Calculations with PBE+D3(BJ) in VASP were used to find the biaxial strain in the (010) plane at which WMo3S8 (Imm2) has a mean nearest-neighbour distance of 2.403 Å, within 0.001 Å. No runs can be made at settings other than -1, -0.5, 0, +0.5 and +1 %.

At 0 %, the first run gave 2.400 Å. The run so far gave a value that is too low, and stretching a crystal usually moves its atoms apart. This points towards +0.5 %, which was run next and gave 2.403 Å. This lies within the tolerance, and the search was stopped after two runs.